## Matching a set value of substitution energy in a screen of point defects in crystals that contain fluorine

Among 11 point defects in crystals that contain fluorine, one with a substitution energy of 6.09 eV, within 0.30 eV, was sought. The substitution energy was calculated for one candidate at a time with Quantum ESPRESSO at the PBE level.

The candidates are listed below together with their change in volume per atom, taken from earlier calculations.

\begin{tabular}{lrrr}
\hline
candidate & crystal structure & defect & change in volume (\%) \\
\hline
Na2LiF3 & P-3m1 & Mn-doped, cell of 24 atoms & 5.67 \\
KNaTiF6 & F-43m & Cs-doped, cell of 36 atoms & 2.46 \\
K2PtF6 & P-3m1 & Cs-doped, cell of 54 atoms & 2.84 \\
CoNiF4 & Cmmm & Fe-doped, cell of 24 atoms & 0.61 \\
LiF & I4/mmm & Hg-doped, +0.5\% biaxial strain in the (001) plane, cell of 32 atoms & 14.88 \\
CsCdF3 & cubic perovskite & Rb-doped, cell of 40 atoms & -0.50 \\
Na2CaOF2 & P4/mmm & Ag-doped, cell of 24 atoms & -0.13 \\
BaF2 & fluorite & Sr-doped, cell of 24 atoms & -2.33 \\
AlF3 & Cmcm & Sn-doped, cell of 24 atoms & 6.19 \\
CaAlF5 & C2/c & Pb-doped, cell of 28 atoms & 7.34 \\
Ca3PbF8 & Cmmm & S-doped, cell of 24 atoms & 6.62 \\
\hline
\end{tabular}

The selection is guided by earlier results for point defects in crystals that contain fluorine, in which a larger change in volume per atom mostly went with a higher substitution energy. The first candidate was Sr-doped BaF2, for which a substitution energy of -0.02 eV was obtained. Since the last result was too low, a candidate with a larger change in volume per atom was taken. For S-doped Ca3PbF8 (6.62 %), 6.14 eV was obtained. This crystal is therefore the one that was sought, and the search is ended.